Here the question is which of 15 crystals that contain aluminium reaches a volume per atom of 34.829 Å³, within 0.700 Å³. The candidates are calculated with PET-MAD-S 1.6 in UPET, one at a time. Each candidate's mean atomic mass is known in advance. The values are as follows.

| candidate | structure | mean atomic mass (u) |
|---|---|---|
| Al4AsP3 | Amm2 | 34.47 |
| Al4NiCuRhRu | Pmm2 | 54.27 |
| Al2GaAs3 | I-4m2 | 58.08 |
| Al2B3P5 | Cm | 24.13 |
| AlInSbP | P3m1 | 73.63 |
| AlGa2InSb3As | Pm | 90.18 |
| TiAl2W | P3m1 | 71.42 |
| AlGaCu2SeS3 | P1 | 49.87 |
| TaNbAl6 | P4/mmm | 54.47 |
| Al4RhRu3 | Im-3m | 64.26 |
| Al3Ga5C6 | Pm | 35.83 |
| Al3GaInSb5 | Imm2 | 87.43 |
| Al2GaF9 | P-3m1 | 24.56 |
| LaAlGaSb3 | P3m1 | 100.15 |
| Al2GaSb2P | Cm | 66.36 |

Earlier results for crystals that contain aluminium show that those with a higher mean atomic mass mostly have a larger volume per atom, and this guides the choice of candidates.

We begin with Al2B3P5. Its volume per atom comes out as 14.695 Å³. As the value falls short of the target, a crystal with a higher mean atomic mass is chosen next. This is Al3GaInSb5, at 87.43 u, and the result is 30.452 Å³. Below the target: a higher mean atomic mass is needed, and LaAlGaSb3, at 100.15 u, gives 34.532 Å³. With this result the search ends: this crystal is the one that was looked for.